### A wanted minimum direct gap sought among crystals that contain caesium

Among 12 crystals that contain caesium, one with a minimum direct gap of 1.6 eV, within 0.2 eV, is sought. The minimum direct gap is calculated for one candidate after another with r2SCAN+rVV10 in VASP 6.6.1. The geometries were taken from an earlier relaxation with PBE.

The mean atomic mass of each candidate is already known and is listed below.

| candidate | mean atomic mass (u) |
|---|---|
| CsPbI3 (cubic perovskite) | 144.16 |
| Cs2RbLaCl6 (Fm-3m) | 70.29 |
| Cs2InAuBr6 (Pmn2_1) | 105.70 |
| CsLiH4SO5 (Cm) | 21.33 |
| Cs2NaLaCl6 (Fm-3m) | 64.04 |
| Cs2HF (R-3m) | 71.46 |
| Cs2Se3 (Cmc2_1) | 100.55 |
| Cs4CdHgTe2 (R-3m) | 137.48 |
| CsAg3O2 (P-3m1) | 81.42 |
| Cs4P3Br3 (Cm) | 86.43 |
| CsRbLi4I6 (C2/m) | 83.96 |
| Cs2LaAgCl6 (Fm-3m) | 72.53 |

The choice is guided by earlier results for crystals that contain caesium, in which those with a higher mean atomic mass mostly have a smaller minimum direct gap. Cs4CdHgTe2 is calculated first and yields 2.0 eV. The value lies above the target. The next candidate, CsPbI3, has a higher mean atomic mass (144.16 u) and yields 1.8 eV. This crystal is therefore the one sought, and the search is ended.